Target: a formation energy of −0.165 eV/atom for ZnSnAs2 (I-42d), within 0.001 eV/atom. The setting varied is share of As replaced by P, and each run uses MACE-MPA-0+D3(BJ) in MACE. The available settings are limited to 0, 25, 50, 75 and 100 %.

At 0 %, the first result is −0.151 eV/atom. Too high at the first, end-of-range setting. That leaves settings on one side only. The next, 50 %, gives −0.162 eV/atom. The straight line through the two most recent runs meets the target at about 64 %. At 75 %, the nearest setting, the result is −0.164 eV/atom. This is within the tolerance, so the search ends.